Among 14 crystals that contain oxygen, we look for one whose volume per atom equals 12.65 Å³ to within 0.20 Å³. The volume per atom is calculated with BLYP+D3 in VASP, one candidate after another. The table below lists the mean atomic mass of every candidate, which is known in advance.

```
candidate  structure  mean atomic mass (u)
CdO        rock salt                    64
TiO2        P4_2/mnm                    27
ZrO2          Pca2_1                    41
ZrO2        P4_2/nmc                    41
MgO2            Pa-3                    19
HfO2          P2_1/c                    70
SnO2          rutile                    50
BPO4             I-4                    18
Cu2O           Pn-3m                    48
BaO2          I4/mmm                    56
HfO2          rutile                    70
NiO        rock salt                    37
Al2O3            R-3                    20
TiO2        I4_1/amd                    27
```

For crystals that contain oxygen, earlier results suggest that the mean atomic mass and the volume per atom tend to rise together: a higher mean atomic mass mostly comes with a larger volume per atom. This helps us choose among the candidates.

1. The first candidate is CdO, and the calculation gives a volume per atom of 14.02 Å³.
2. As the last result is too high, we pick SnO2, whose mean atomic mass of 50 u is lower, and find 12.68 Å³.

That falls within the tolerance, so the search ends here with this crystal after two runs.